Calculations with GLLB-SC in GPAW are used to search 10 crystals of space group R-3 that contain oxygen for one whose minimum direct gap comes to 4.63 eV, allowing a deviation of 0.10 eV, with one candidate calculated at a time. The crystal structures used in these calculations had previously been relaxed with PBEsol. Each candidate's mean atomic mass is available beforehand and is given in the following table.

| candidate | mean atomic mass (u) |
|---|---|
| MgZrB2O6 | 23.31 |
| MgGeO3 | 28.99 |
| GaInO3 | 46.51 |
| NaTaO3 | 50.39 |
| Li8HfO6 | 22.00 |
| ZnGeO3 | 37.20 |
| TiZnO3 | 32.25 |
| LiNbO3 | 29.57 |
| NaNbO3 | 32.78 |
| BaTiB2O6 | 30.28 |

For crystals of space group R-3 that contain oxygen, earlier results indicate that a higher mean atomic mass mostly comes with a smaller minimum direct gap. This relation is used to direct the search. The search opens with NaNbO3, for which the minimum direct gap comes to 6.78 eV. With the value too high, the next choice is GaInO3, which has a higher mean atomic mass of 46.51 u and gives 3.85 eV. Because the value is below the target, ZnGeO3 is tried next, since its mean atomic mass of 37.20 u is lower. It returns 4.58 eV. The search therefore ends with this crystal, which matches the target of 4.63 eV after three runs.